**Search over biaxial strain in the (001) plane for a chosen strain normal to the plane of Pb6Te3SeS2 (Pmmm)**

PET-OMat-S calculations in UPET are used to find the biaxial strain in the (001) plane at which Pb6Te3SeS2 (Pmmm) has a strain normal to the plane of 0.6 %, to within 0.1 %. Calculations can be done at -1.5, -0.75, +0.75 and +1.5 % only.

First run at +0.75 %: -0.6 %. So far the result is too low. Because a crystal that is stretched in a plane usually gets thinner across it, the search moves to -0.75 %. The result there is 0.6 %. That lies close enough to the target of 0.6 %, and the search stops here after two runs.